At which pressure does the lattice parameter c of TiNbV2O8 (Pmmm) come to 6.4729 Å, within 0.0090 Å? To answer this, PBEsol calculations are run in Quantum ESPRESSO at several settings. Runs are available only at the following settings: 0, 5, 10 and 20 GPa.

A first run is made at 0 GPa. It gives 6.5659 Å.
A result that is too high can be corrected with a known relation, namely that pressure usually shortens the lattice parameters. Following it, the search continues at 10 GPa, which gives 6.4702 Å.
The search is complete after two runs, because this value is within the tolerance.